Which of 10 crystals that contain bismuth has a density of 4.395 g/cm³, within 0.100 g/cm³? We calculate the density one candidate at a time with PET-OMAD-S in UPET.

The following table gives the known mean atomic mass for all candidates.

| candidate | structure | mean atomic mass (u) |
|---|---|---|
| SnBi2Te4 | I-4m2 | 150 |
| Ba6BiSbN2 | P-6m2 | 118 |
| Y5Bi3 | P6_3/mcm | 134 |
| LuBi | rock salt | 192 |
| CaLaBi | Cmm2 | 129 |
| Bi2Se3 | Pnma | 131 |
| Cs2AgBiCl6 | Fm-3m | 80 |
| Bi3SbTe5Se | Cm | 147 |
| AlIn2Bi2P | I-4m2 | 118 |
| Sr2Hf2Pb2Bi | Cc | 165 |

For crystals that contain bismuth, earlier results link a higher mean atomic mass to a higher density in most cases. Candidates are picked with this in mind.

We begin with CaLaBi, which gives 6.529 g/cm³.

This is too high, so the next candidate has a lower mean atomic mass: Ba6BiSbN2, with 118 u. It gives 6.003 g/cm³.

The straight line through the last two results reaches the target at a mean atomic mass of about 84 u. Next is Cs2AgBiCl6, whose mean atomic mass of 80 u is nearest, and the result is 4.341 g/cm³.

The target is met by Cs2AgBiCl6, at 4.341 g/cm³.